To find a crystal with a formation energy of -1.44 eV/atom, within 0.09 eV/atom, among 15 crystals that contain lithium, we calculate the formation energy of the candidates one by one, with MACE-MPA-0 in MACE.

Before choosing, we list the volume per atom of each candidate, which earlier calculations have already provided.

| candidate | volume per atom (Å³) |
|---|---|
| LiTa2AgO6 (R-3) | 11.80 |
| Li5PCl2 (P2/m) | 18.46 |
| LiInAgPd (F-43m) | 17.12 |
| LiTiSnBiO6 (R3) | 12.38 |
| Na2LiSbO4 (P-6m2) | 13.42 |
| Li8AlGaIn4As2 (C2/m) | 17.95 |
| Li3AlGa2O6 (Cm) | 10.99 |
| LiPb (Fd-3m) | 25.77 |
| LiYNCl (R3m) | 16.65 |
| LiGePb (P6_3/mmc) | 23.08 |
| Li6AgBiO6 (R-3m) | 10.99 |
| LiZnGe (P6_3mc) | 16.72 |
| Li2AlGaO4 (C222_1) | 11.32 |
| Na3LiCu4O4 (Imm2) | 14.96 |
| LiTaO3 (C2/m) | 12.54 |

Among crystals that contain lithium, a larger volume per atom has mostly gone with a higher formation energy in earlier results. We use this to decide which candidate to try.

We start with LiInAgPd, which gives -0.40 eV/atom. The result exceeds the target. Next comes LiTiSnBiO6, with a smaller volume per atom of 12.38 Å³, and it gives -2.12 eV/atom. From a linear estimate based on the last two results, the target lies at a volume per atom of about 14.25 Å³. The nearest remaining candidate, Na3LiCu4O4 with 14.96 Å³, gives -1.11 eV/atom. If we draw a straight line through the last two results, the target falls at a volume per atom of roughly 14.12 Å³. The closest candidate left is Na2LiSbO4, at 13.42 Å³, which yields -1.46 eV/atom. This is the crystal we were looking for, and the search ends here.